**Searching crystals of space group Cm that contain nitrogen for a chosen band gap**

Here we have 11 crystals of space group Cm that contain nitrogen. We want one whose band gap is 3.27 eV, give or take 0.08 eV. The runs use LDA in GPAW, one candidate at a time. Before these calculations, all structures had been relaxed with PBE. The mean atomic mass is already known for every candidate. The table lists it.

\begin{tabular}{lr}
\hline
candidate & mean atomic mass (u) \\
\hline
YSc2Ga3N6 & 39.34 \\
Al2GaN3 & 27.62 \\
In6PN5 & 65.83 \\
Ga3Sb3As2N4 & 65.03 \\
Ga6SbAs3PN & 67.49 \\
Ga6SbAs3N2 & 66.07 \\
AlGa2In3N6 & 49.58 \\
YSc3Al2N6 & 30.15 \\
AlGa4InN6 & 42.06 \\
TaNbN2 & 75.47 \\
AlGa4N5 & 37.59 \\
\hline
\end{tabular}

Earlier results for crystals of space group Cm that contain nitrogen show a pattern. Those with a higher mean atomic mass mostly have a smaller band gap. We use this to choose the next candidate. We start with YSc2Ga3N6. The result is 0.90 eV. The result is too low. A crystal with a lower mean atomic mass should help. We choose Al2GaN3, at 27.62 u, and get 3.25 eV. So this is the crystal we were looking for.